# Screening crystals of space group C2 for a target minimum direct gap

The aim is to find, among 11 crystals of space group C2, a crystal whose minimum direct gap is 0.62 eV, to within 0.10 eV. Candidates are calculated one after the other using r2SCAN in VASP. From earlier calculations, the candidates have the following values of mean nearest-neighbour distance.

```
candidate     mean nearest-neighbour distance (Å)
Ga2Cu2TeS3                                 2.3378
Mg3Zn3In4N8                                2.0470
In5As2P3                                   2.5747
LaYTa2O8                                   1.9770
Ti2GeO6                                    1.7720
Mg3Zn3Al4N8                                1.9397
Li3Cu5O4                                   1.8227
AlIn3As2P2                                 2.4686
MgZn2CdSi2O8                               1.7429
Mg3Zn3Ga4N8                                1.9807
CdGe2SnO7                                  1.8169
```

For crystals of space group C2, earlier results point to a simple pattern: the mean nearest-neighbour distance and the minimum direct gap tend to move in opposite directions. A larger mean nearest-neighbour distance mostly means a smaller minimum direct gap, and the choice follows from that.

Starting with AlIn3As2P2, the calculation gives 1.16 eV. To bring the value down, a crystal with a larger mean nearest-neighbour distance is needed. In5As2P3, with a mean nearest-neighbour distance of 2.5747 Å, gives 0.64 eV. This is the crystal that was being looked for, so the search ends here.